For Al2CoIr (Heusler), we search for the thickness of a film with (110) faces that gives a surface energy of 2.049 J/m², within 0.005 J/m². Each run uses MACE-MPA-0 in MACE. Only 4.1, 8.3, 12.4 and 16.5 Å are available as settings for the runs.

The first run, at 16.5 Å, gives 1.945 J/m². We begin at the edge of the range and get a value that is too low. This leaves one direction open, so we continue with 12.4 Å and obtain 1.946 J/m². The last step goes the right way but not far enough, so we continue to 4.1 Å. It gives 2.046 J/m². That is within the tolerance, so no further runs are needed.